My aim was to find the biaxial strain in the (10-10) plane for which the strain normal to the plane of SrGaSiH (P3m1) comes to −1.16 % with an accuracy of 0.10 %. I did this with PET-MAD-S 1.6+D3(BJ) in UPET. Runs were possible only at -2.4, -1.2, +1.2 and +2.4 %, so I had to choose from these values.

The first calculation was at +1.2 %, and the result was −0.57 %.

The value so far was too high. Since a crystal that is stretched in a plane usually gets thinner across it, I moved to +2.4 %, which gave −1.12 %.

Since this lies within the tolerance, I took it as the final result and stopped.